Of 14 crystals of space group P-4m2, the aim was to identify one with a band gap of 0.50 eV, to within 0.09 eV. The band gap was obtained with PBE in FLEUR, candidate by candidate. The structures used here had previously been relaxed with PBEsol.

Each candidate's mean atomic mass was available in advance and is shown in the table below.

| candidate | mean atomic mass (u) |
|---|---|
| LuNbO4 | 55.3 |
| TiSiC2 | 25.0 |
| Gd2O3 | 72.5 |
| NbAlO4 | 30.6 |
| GeSiC2 | 31.2 |
| AlBP2 | 24.9 |
| GaBP2 | 35.6 |
| In2Cu2SnSb | 99.5 |
| Ni3Pt3Pb2 | 147.0 |
| TiCo8Mo3 | 67.3 |
| SiGeSn2 | 84.5 |
| GaAlN2 | 31.2 |
| Cd4TeS3 | 84.2 |
| Y3Si2F | 57.0 |

Earlier results for crystals of space group P-4m2 showed that those with a higher mean atomic mass mostly had a smaller band gap, and this guided the choice of candidates.

The first candidate was Y3Si2F, whose band gap came out as 0.00 eV.

The result was too low. A candidate with a lower mean atomic mass was therefore chosen, GaBP2 at 35.6 u, and it gave 0.35 eV.

A straight line through the last two results placed the target at a mean atomic mass of about 26.4 u. Of the remaining candidates, TiSiC2 came nearest, with 25.0 u, and gave 0.45 eV.

This crystal therefore matched the target of 0.50 eV, and the search was complete after three runs.